To find which of 14 crystals of 5 elements reaches a formation energy of -0.8859 eV/atom to within 0.1000 eV/atom, candidates were calculated in turn using PBEsol as implemented in SIESTA. Earlier calculations give the volume per atom for each candidate, as shown below.

| candidate | volume per atom (Å³) |
|---|---|
| ScZr3HfAlN2 (P3m1) | 16.85 |
| ZrHfTiPb3O9 (P3m1) | 13.60 |
| CsCaHfNbO6 (F-43m) | 13.63 |
| Cd3Pb9Te6Se4S2 (C2/m) | 29.25 |
| Mg4Hg2Te4SeS (C2) | 31.15 |
| MgZn2HgSe2S2 (Ima2) | 23.57 |
| ZrHfTiNi3Sn3 (Cm) | 18.05 |
| LaLuTaNbO8 (P2) | 12.66 |
| Mg5HgTe3Se2S (Cm) | 29.63 |
| Zr4TaNbW2C8 (P-1) | 11.56 |
| Ba4ZnCu2HgO8 (I4/mmm) | 17.47 |
| AlGaIn3As2P3 (Cm) | 24.72 |
| Al2In4B2Sb7As (Amm2) | 28.21 |
| ZrHfTiNbSi4 (Pm) | 15.98 |

In earlier results for crystals of 5 elements, the volume per atom and the formation energy mostly rise together, and this relation guided which candidate came next.

The initial candidate, ZrHfTiPb3O9, has a calculated formation energy of -2.5772 eV/atom. This is too low, so a crystal with a larger volume per atom is taken next: AlGaIn3As2P3, with a volume per atom of 24.72 Å³. It gives -0.2912 eV/atom. A straight line through the last two results puts the target at a volume per atom of about 21.83 Å³. Of the remaining candidates, MgZn2HgSe2S2 comes closest with 23.57 Å³, and it gives -0.7353 eV/atom. As the value is above the target, ZrHfTiNi3Sn3 is chosen next for its smaller volume per atom of 18.05 Å³, and it gives -0.6377 eV/atom. The result for ZrHfTiNi3Sn3 moved away from the target, contrary to the rule of thumb, which shows that the volume per atom is not the only factor. As the value is above the target, ZrHfTiNbSi4 is chosen next for its smaller volume per atom of 15.98 Å³, and it gives -0.8651 eV/atom. Its result meets the target of -0.8859 eV/atom within the tolerance, which identifies it as the crystal sought.